### Picking one of the sheets that contain sulfur by its minimum direct gap

Take 10 sheets that contain sulfur. We look for a minimum direct gap of 1.11 eV, with a tolerance of 0.06 eV. We calculate one crystal after another with PBE+D3 in SIESTA 5.4.2. From earlier calculations, we already know the mean nearest-neighbour distance of each candidate. Here they are.

```json
[
  {"candidate": "ZnGa2S4", "form": "single layer", "mean nearest-neighbour distance (Å)": 2.3060},
  {"candidate": "GaS", "form": "4 layers", "mean nearest-neighbour distance (Å)": 2.3668},
  {"candidate": "Sb2S3", "form": "3 layers", "mean nearest-neighbour distance (Å)": 2.7461},
  {"candidate": "In2S3", "form": "single layer", "mean nearest-neighbour distance (Å)": 2.6087},
  {"candidate": "Sn4Se3S5", "form": "2 layers", "mean nearest-neighbour distance (Å)": 2.6557},
  {"candidate": "Sb4SeS5", "form": "3 layers", "mean nearest-neighbour distance (Å)": 2.7496},
  {"candidate": "LaBiS2O", "form": "2 layers", "mean nearest-neighbour distance (Å)": 2.5442},
  {"candidate": "Ga2In2Se3S", "form": "2 layers", "mean nearest-neighbour distance (Å)": 2.5570},
  {"candidate": "Bi2S3", "form": "single layer", "mean nearest-neighbour distance (Å)": 2.8156},
  {"candidate": "GaInS2", "form": "single layer", "mean nearest-neighbour distance (Å)": 2.4707}
]
```

Here is a rule of thumb for sheets that contain sulfur. When the mean nearest-neighbour distance is larger, the minimum direct gap is mostly smaller. Earlier results support this, and we use it to choose.

We start with ZnGa2S4. The result is 1.44 eV.

That is too high. So we want a crystal whose mean nearest-neighbour distance is larger. We take GaS, with a mean nearest-neighbour distance of 2.3668 Å. It gives 1.82 eV.

The rule of thumb fails for GaS. Its result is further from the target. The mean nearest-neighbour distance is only part of the picture. Since the result is too high, we turn to a larger mean nearest-neighbour distance and take Ga2In2Se3S (2.5570 Å). It gives 1.12 eV.

This meets 1.11 eV within the tolerance. So the search has found its crystal.